Matching the density to a target across crystals of three elements

Task: among 11 crystals of three elements, find one with a density of 8.453 g/cm³ ± 0.200 g/cm³. Each candidate is calculated separately with PET-OMat-S in UPET 0.3.1.

The mean atomic mass of each candidate, known beforehand, is listed below.

```
candidate          mean atomic mass (u)
Li6CoCl8 (Fm-3m)                   25.6
Ga3InN4 (P-6m2)                    47.5
BeCuS2 (P-4m2)                     34.2
SiSn2O4 (spinel)                   47.1
Mn2CdNi (P4/mmm)                   70.2
HgPb2Se3 (Immm)                   142.0
TaNbW2 (Cmm2)                     160.4
CaZrNi10 (P6/mmm)                  59.9
NbVP2 (Imm2)                       51.4
Mn6SiGe (P4/mmm)                   53.8
LiCoO2 (P4/mmm)                    24.5
```

Guide for the choice: in earlier results for crystals of three elements, the density was mostly higher where the mean atomic mass was higher. The first candidate is Mn6SiGe, with a density of 7.465 g/cm³. The value falls short of the target, so the next candidate has a higher mean atomic mass. Mn2CdNi, at 70.2 u, gives 7.849 g/cm³. Below the target. Next is HgPb2Se3, whose mean atomic mass is higher at 142.0 u, with a result of 8.364 g/cm³. This is the crystal that was looked for. Total: three runs.